Among 12 crystals that contain gallium, one is sought whose band gap lies within 0.07 eV of 1.70 eV. The band gap is obtained candidate by candidate from AM05 calculations in SIESTA 5.4.2. The geometries were taken from an earlier relaxation with PBEsol.

The known mean atomic masses of the candidates are as follows.

| candidate | mean atomic mass (u) |
|---|---|
| YSc3GaN5 (Cm) | 36.4 |
| Sc2GaN3 (I4/mmm) | 33.6 |
| GaInSb2 (P3m1) | 107.0 |
| GaIn2Sb3 (P3m1) | 110.8 |
| YSc6Ga3N10 (Pm) | 35.4 |
| Al5GaP6 (P31m) | 32.5 |
| GaIn2As3 (Imm2) | 87.4 |
| Y2GaN3 (P3m1) | 48.3 |
| AlGa2In3N6 (P31m) | 49.6 |
| MgGa4CdO8 (F-43m) | 38.8 |
| Mn3GaN (Pm-3m) | 49.7 |
| AlGa3InN5 (P2/m) | 42.1 |

In earlier results for crystals that contain gallium, those with a higher mean atomic mass have mostly shown a smaller band gap. The search makes use of this.

1. The first calculation, for GaIn2As3, yields 0.00 eV.
2. The result falls short of the target. The next candidate is therefore Al5GaP6, whose mean atomic mass is lower at 32.5 u, and it yields 1.66 eV.

The result falls within the tolerance of the target, so this is the crystal being sought.